Objective: one of 12 crystals that contain antimony with an elastic constant C44 of 32 GPa, to within 1 GPa. Method: PBE in the unnamed plane-wave code, one candidate per run. Previously calculated volumes per atom for all candidates are as follows.

```
candidate      structure  volume per atom (Å³)
B6Sb                R-3m                10.391
AlSb         zinc blende                30.152
GaIn4Sb5           I-4m2                35.216
Ga4SbAs2P          P-42m                24.464
GaIn2SbAs2          P3m1                29.815
In2SbP             P-4m2                31.212
In3Sb2As           I-4m2                34.138
Ga2SbAs              R3m                26.861
InAuSb2            P-4m2                33.276
Ca4BiSbO            I4mm                26.542
Ga2InSbAs2          P3m1                27.812
Al2Ga2SbAs3          R3m                25.105
```

For crystals that contain antimony, a lower elastic constant C44 is mostly found together with a larger volume per atom, according to earlier results. Candidates are chosen accordingly.

The first candidate, GaIn2SbAs2, gives an elastic constant C44 of 23 GPa. The result is too low. Next is a crystal with a smaller volume per atom: Ga2InSbAs2, with 27.812 Å³. It gives 27 GPa. The last two points, taken as linear, give a volume per atom of about 25.308 Å³ for the target. The nearest remaining candidate, Al2Ga2SbAs3 with 25.105 Å³, gives 32 GPa. This crystal is therefore identified as the one sought, and no further candidates are examined.